Which of the 12 crystals of four elements has a formation energy of -0.5686 eV/atom? A result within 0.0900 eV/atom is accepted, and the formation energy is obtained for each candidate separately from r2SCAN calculations in the unnamed code.

The mean nearest-neighbour distance of each candidate is known from earlier calculations and is listed in the table below.

```
candidate             mean nearest-neighbour distance (Å)
ZrNbPb2O6 (P4/mmm)                                  2.207
HfTaCN (R3m)                                        2.228
WMoSiGe3 (Amm2)                                     2.639
ScZnGaO4 (R3m)                                      1.993
SrLuFe2O5 (P4/mmm)                                  2.086
NaInW2O8 (P2/c)                                     1.892
HfTi2CN2 (P3m1)                                     2.164
MgCdTeS (Cm)                                        2.571
La2MgInAg4 (P4/mmm)                                 3.118
PdPtSiGe (Pmn2_1)                                   2.448
GaAgSiSe4 (I-4)                                     2.360
ZnSnAsP (I2_12_12_1)                                2.443
```

The selection is guided by earlier results for crystals of four elements, in which a larger mean nearest-neighbour distance mostly accompanies a higher formation energy. For WMoSiGe3, taken first, the formation energy comes out as -0.0689 eV/atom. This is too high, so a crystal with a smaller mean nearest-neighbour distance is taken next: PdPtSiGe, whose mean nearest-neighbour distance is 2.448 Å. It gives -0.5426 eV/atom. This crystal is therefore the one sought, and the search is ended.